Target: a minimum direct gap of 3.15 eV, give or take 0.09 eV. Candidates: 10 crystals that contain tin. Method: LDA in VASP 6.6.1, one crystal per run. Structure relaxation was done separately, with r2SCAN. The mean atomic mass of every candidate is already known:

```
candidate          mean atomic mass (u)
BaSnS2 (P2_1/c)                      80
Si3SnO8 (P2/m)                       28
WSnO5 (I4mm)                         55
Si6Ge3Sn3N16 (P1)                    35
SnPbF4 (C222_1)                      67
SnSe2O6 (Pa-3)                       41
Zn2SiSnO6 (R3)                       37
CaCu2SnSe3S (Cm)                     69
ZnGa2SnN4 (I-42m)                    47
Al2Cd3SnO8 (Cm)                      46
```

The choice is guided by earlier results for crystals that contain tin, in which a higher mean atomic mass mostly meant a smaller minimum direct gap.

1. The first crystal calculated is Zn2SiSnO6. Result: 2.18 eV.
2. The value falls short. A lower mean atomic mass should help, so Si3SnO8, at 28 u. It gives 3.10 eV.

This is the crystal that was sought, with a value matching 3.15 eV.